Searching crystals that contain ruthenium for a target density

Using SevenNet-l3i5 in SevenNet, we calculate the density of 10 crystals that contain ruthenium one by one until one reaches 7.27 g/cm³, within 0.20 g/cm³.

The mean atomic mass of each candidate is already known and is listed in the table below.

| candidate | mean atomic mass (u) |
|---|---|
| ScTaFeRu (P4mm) | 95.71 |
| Ni3Ru5 (Im-3m) | 85.18 |
| Ni6IrRuSi6Ge2 (R3) | 59.95 |
| NbIr2RuO8 (Imm2) | 58.87 |
| Sr2HfRuO6 (I4/m) | 55.08 |
| Pd3Ru (Cu3Au type) | 105.08 |
| SrCaRu2O6 (I-42m) | 42.58 |
| RuWSi3Ge (P4mm) | 73.63 |
| GaRu6Sn (P-6m2) | 99.36 |
| TiAlNiRu (P4mm) | 58.65 |

To choose among the candidates, we use what earlier results for crystals that contain ruthenium show: a higher mean atomic mass mostly comes with a higher density.

The search starts with Ni3Ru5, which gives 11.12 g/cm³.

Because this is too high, we try SrCaRu2O6, which has a lower mean atomic mass (42.58 u), and obtain 5.81 g/cm³.

Joining the last two results by a straight line, the target falls at a mean atomic mass of roughly 54.29 u. Among those left, Sr2HfRuO6 with 55.08 u is nearest, and its result is 6.92 g/cm³.

A linear estimate from the last two results places the target near a mean atomic mass of 59.02 u. The closest remaining candidate is NbIr2RuO8, at 58.87 u. It gives 8.68 g/cm³.

A linear estimate through the last two results gives a mean atomic mass of about 55.83 u. Next is TiAlNiRu, with 58.65 u, the closest among the remaining candidates. The result is 7.18 g/cm³.

This crystal is the one that was looked for, so the search ends here.